For SrAlSiH (P3m1), the mean nearest-neighbour distance is to be brought to 2.0942 Å, within 0.0010 Å, by varying the biaxial strain in the (0001) plane. Calculations with PBEsol+D3(BJ) in VASP 6.6.1 supply the values. Only the settings -2.25, -1.5, -0.75 and 0 % can be computed.

The search begins at 0 %, which gives 2.1033 Å.

The value so far is too high. Since stretching a crystal usually moves its atoms apart, the next setting is -0.75 %. It gives 2.0941 Å.

The target was 2.0942 Å. This result is within the tolerance, so no further run is needed.

Exactly 2.0942 Å would correspond, by interpolation, to about -0.742 %.